Locating a chosen electron affinity among films that contain arsenic

We screen 8 films that contain arsenic for an electron affinity of 4.38 eV, with a tolerance of 0.03 eV. Each calculation uses PBEsol+D3(BJ) in VASP 6.6.1 and treats a single candidate. All structures had been relaxed with r2SCAN before these calculations.

Earlier calculations give the band gap of each candidate, as listed below.

```
candidate        crystal structure   film  band gap (eV)
Al4GaAs5(010)                   Cm  8.0 Å            1.1
Al2GaAs3(11-20)               P3m1  6.0 Å            0.3
AlGa2Sb2As(100)               Imm2  8.6 Å            0.5
CdSnAs2(110)                 I-42d  6.5 Å            0.4
Ga2InSbAs2(100)               Imm2  4.2 Å            1.2
CaBe2As2(11-20)              P-3m1  7.7 Å            1.3
BeSnAs2(110)                 I-42d  4.0 Å            0.8
AlGa4As5(010)                   Cm  8.1 Å            1.0
```

The choice of candidates follows a trend in earlier results for films that contain arsenic. There, a larger band gap mostly comes with a smaller electron affinity.

1. We start with Al2GaAs3(11-20), which gives 4.98 eV.
2. This exceeds the target. The next candidate has a larger band gap. We choose BeSnAs2(110), with 0.8 eV, which yields 4.38 eV.

It matches 4.38 eV within the tolerance. The search ends after two runs.